## Search over biaxial strain in the (001) plane for a target minimum direct gap of CsF (rock salt)

The question here is at which biaxial strain in the (001) plane the minimum direct gap of CsF (rock salt) comes within 0.010 eV of 10.515 eV. I answered it with GLLB-SC calculations in GPAW 26.7.0. All calculations start from structures that I relaxed earlier with r2SCAN. The answer has to come from runs at -3, -2, -1 and 0 %, as I cannot run at any other setting.

A first calculation at 0 % gives 10.703 eV. The first run was at an extreme setting and gave a value that was too high. Only settings on one side of it remain, so I continued with −1 %, which gives 10.616 eV. Drawing a straight line through the last two points puts the target at about −2.2 %. At −2 %, the closest available setting, the result is 10.521 eV. This is within the tolerance, so I ended the search here.

All runs are collected in the following table in the order in which they were carried out.

| strain (%) | minimum direct gap (eV) |
|---|---|
| 0 | 10.703 |
| −1 | 10.616 |
| −2 | 10.521 |